The surface energy of films that contain tin and the search for a target value

Using PET-OMat-S in UPET 0.3.1, we calculate the surface energy of 9 films that contain tin one by one until a value of 0.5 J/m², within 0.1 J/m², is found. As a starting point, earlier calculations supply the mean nearest-neighbour distance of each candidate, summarised below.

```
candidate,crystal structure,film,mean nearest-neighbour distance (Å)
SiGeSnN4(010),P2_1/m,4.7 Å,1.78
Cu3Sn(001),Pmmn,9.6 Å,2.60
Mg2SiSnN4(100),I-4,7.1 Å,1.86
NiPdSn2(100),Pmn2_1,5.8 Å,2.58
RuSn2(101),I4/mcm,4.2 Å,2.68
CoAgSn2(100),Pmn2_1,5.8 Å,2.53
BeAg2SnSe4(100),I-4,14.7 Å,2.39
AuSn(10-10),NiAs type,11.3 Å,2.81
Ga3Sn(010),Cm,7.8 Å,2.60
```

We know from earlier results that, within films that contain tin, a larger mean nearest-neighbour distance usually comes with a lower surface energy, and we let this guide the choice.

For Cu3Sn(001), the first candidate, the calculation yields 0.8 J/m². This is too high, so the next candidate should have a larger mean nearest-neighbour distance. We take RuSn2(101), with a mean nearest-neighbour distance of 2.68 Å, and obtain 0.8 J/m². Too high. Following the rule of thumb, we move to a larger mean nearest-neighbour distance and calculate AuSn(10-10) (2.81 Å), which gives 0.5 J/m². This crystal therefore meets the target of 0.5 J/m² within the tolerance, and the search ends after three runs.